## Share of Si replaced by Sb as a means of setting the lattice parameter b of NiPt3Si4 (Pm)

For NiPt3Si4 (Pm), we seek the share of Si replaced by Sb that brings the lattice parameter b to 3.527 Å, allowing a deviation of 0.005 Å. The values come from VASP calculations with PBEsol. Calculations are available at 0, 6.25, 12.5 and 25 % and at no other settings.

The search opens with a run at 6.25 %, which gives 3.589 Å.

Too high as it stands, the result leaves open which direction to take, so a second calculation follows at 0 %. It yields 3.527 Å. With this result inside the tolerance, the search stops here, having taken two runs.